The goal is a density of 7.25 g/cm³, within 0.20 g/cm³, among 8 crystals of space group P4/mmm. The candidates are calculated one by one with PBE in VASP 6.6.1. We already have the mean atomic mass for all candidates, and it is listed here.

```
candidate	mean atomic mass (u)
CdSi3	49.2
Sb5Se	114.6
Ca2SnN	53.2
LiP2	23.0
Al2Ge3B3N	35.4
Tb2PbF	136.0
Li5SbO	24.6
KTmI4	119.3
```

Since earlier results for crystals of space group P4/mmm show that those with a higher mean atomic mass mostly have a higher density, we let the mean atomic mass guide which candidate comes next.

The search begins with CdSi3, at 4.71 g/cm³. Below target. A candidate with a higher mean atomic mass is taken: Sb5Se, mean atomic mass = 114.6 u, giving 7.26 g/cm³. That matches the target of 7.25 g/cm³ closely enough, and this crystal is the one the search was after.